### SiGeN2O (P2_1): biaxial strain in the (100) plane for a specified density

Task: find the biaxial strain in the (100) plane at which the density of SiGeN2O (P2_1) reaches 3.802 g/cm³, within 0.020 g/cm³. Calculations with SevenNet-0 in SevenNet answer this. Runs are possible only at -3, -1.5, 0, +1.5 and +3 %.

Starting at 0 % gives 3.639 g/cm³. The current value is too low, and stretching a crystal usually lowers its density. The search therefore moves to -3 %. The result there is 3.803 g/cm³. The result lies within the tolerance, and no further runs are needed. Between the runs, interpolation gives about -2.98 % for exactly 3.802 g/cm³.